**Selecting from crystals of space group P-6m2 by maximum zone-centre phonon frequency without LO shift**

The search covers 13 crystals of space group P-6m2, with a maximum zone-centre phonon frequency without LO shift of 142.43 cm⁻¹, within 20.00 cm⁻¹, as the aim. One candidate at a time is calculated with SevenNet-0 in SevenNet. The table below lists the volume per atom of every candidate, taken from earlier calculations.

| candidate | volume per atom (Å³) |
|---|---|
| TaNbCN | 11.42 |
| Cd2SeS | 22.59 |
| Zr4AlGeC2 | 17.26 |
| TiNbN2 | 10.49 |
| RbCaCO3F | 15.65 |
| Ti4TeO3 | 12.51 |
| VMo2N3 | 9.70 |
| Cr6GaBi | 13.72 |
| ZrWC2 | 11.89 |
| InNi2Sb | 17.40 |
| MnMoCN | 9.64 |
| LaGaCd | 25.52 |
| Al5CuIr | 15.14 |

In crystals of space group P-6m2, as earlier results show, the maximum zone-centre phonon frequency without LO shift mostly falls as the volume per atom rises, being lower where the volume per atom is larger, and the choice follows this.

Starting with MnMoCN, the result is 649.95 cm⁻¹. Since the result is too high, Zr4AlGeC2 is taken next, with its larger volume per atom of 17.26 Å³. It gives 486.91 cm⁻¹. Too high. Moving to a larger volume per atom, the next candidate is LaGaCd (25.52 Å³), which gives 132.70 cm⁻¹. With this value inside the tolerance, the search is complete after three runs.